# The band gap of Si3SnO8 (P2/m) as a function of strain along [001] under uniaxial stress, with a search for a target value

For Si3SnO8 (P2/m), I want the strain along [001] under uniaxial stress that puts the band gap at 2.95 eV, within 0.01 eV. The runs use PBEsol in VASP. Only the settings -1.5, -0.75, 0, +0.75 and +1.5 % can be calculated here.

The run at -1.5 % comes first and gives 3.07 eV. At the extreme setting used first, the computed value is too high. The remaining settings lie on a single side, and 0 % is taken next. It gives 2.98 eV. Drawing a straight line through the last two results, I expect the target at about +0.50 %. At +0.75 %, the nearest setting, I get 2.95 eV. This is within the tolerance, so I stopped after three runs.

The table below lists all runs described above, in the order I made them.

```
strain (%)  band gap (eV)
-1.5                 3.07
0                    2.98
0.75                 2.95
```